We look for the biaxial strain in the (001) plane at which Cs2ZnS2 (Ibam) has a density of 4.317 g/cm³, within 0.020 g/cm³, using LDA in GPAW 26.7.0. Only the settings 0, +1.5, +3 and +4.5 % are available for runs.

The first run, at +3 %, gives 4.261 g/cm³. Our value is too low. It is known that stretching a crystal usually lowers its density. Following that, we try 0 % and obtain 4.465 g/cm³. A straight line through the two latest results hits the target at about +2.2 %. The closest setting is +1.5 %, with a result of 4.362 g/cm³. The search stops without a setting that hits 4.317 g/cm³ within the tolerance. The results for the neighbouring settings +1.5 % and +3 % bracket the target, and +1.5 % is the closer of the two, at 4.362 g/cm³. A linear estimate places the target at roughly +2.2 %.